This section looks for a crystal among 12 crystals that contain indium whose bulk modulus is 82.7 GPa, within 4.0 GPa. Candidates are calculated one after another with MACE-MPA-0+D3(BJ) in MACE.

Earlier calculations give the mean nearest-neighbour distance for every candidate, as listed here.

| candidate | structure | mean nearest-neighbour distance (Å) |
|---|---|---|
| Al2In2Sb3P | Pmm2 | 2.56 |
| Al3Ga2InAs4P2 | P1 | 2.41 |
| MgSc3HfIn3O12 | C2 | 2.01 |
| Al2GaIn5Sb2P6 | Pm | 2.50 |
| Ga5InTe5Se | Cm | 2.57 |
| Ga4InAs2P3 | R3m | 2.41 |
| Lu2InSbO6 | R3 | 2.17 |
| Al2InAs3 | C222 | 2.49 |
| Zn2AlGaIn2O8 | C2/m | 2.00 |
| InAs | zinc blende | 2.65 |
| YSc2In2N5 | Immm | 2.27 |
| In7BAs2P6 | Pm | 2.43 |

Among crystals that contain indium, a larger mean nearest-neighbour distance has mostly gone with a lower bulk modulus in earlier results, and the search uses this as a guide.

A first calculation for MgSc3HfIn3O12 yields a bulk modulus of 105.1 GPa. Since the value is above the target, a candidate with a larger mean nearest-neighbour distance is chosen: Lu2InSbO6, at 2.17 Å. Its result is 118.9 GPa. The result for Lu2InSbO6 moved away from the target, against the rule of thumb, so mean nearest-neighbour distance is not all that counts. The search goes on. Since the value is above the target, a candidate with a larger mean nearest-neighbour distance is chosen: Al3Ga2InAs4P2, at 2.41 Å. Its result is 83.2 GPa. This is the crystal that was looked for, so the search ends here.